The aim was to find which of 12 crystals that contain gallium had a minimum direct gap of 5.924 eV, within 0.100 eV. The minimum direct gap was calculated for one candidate at a time with r2SCAN+D3(BJ) in the unnamed code. Values of volume per atom for all candidates were available from earlier calculations and are tabulated below.

```
candidate,structure,volume per atom (Å³)
Ga3AlAs4,P-4m2,22.46
Li3AlGa2Se3S3,Cm,17.27
LaGaO3,R-3c,11.68
Al4GaSb5,R3m,28.91
GaTe,C2/m,30.49
Al2GaInN4,I-4,11.68
AlGaO3,Cm,9.85
Al2Ga2SiO8,C2/m,10.00
Ga3InSe4,P3m1,25.68
Al3GaIn4Se12,R3,22.76
Al3GaO6,R-3,9.17
Ga2InN3,I-4m2,12.56
```

Among crystals that contain gallium, a larger volume per atom had mostly gone with a smaller minimum direct gap in earlier results. The search used this as a guide, within crystals that contain gallium only. The first calculation, for GaTe, returned 1.349 eV. The result lay below the target. The next candidate, Al2Ga2SiO8, had a smaller volume per atom (10.00 Å³) and gave 4.539 eV. Below target, so the search moved to a smaller volume per atom: Al3GaO6 (9.17 Å³) gave 5.895 eV. This crystal met the target, so the search stopped here.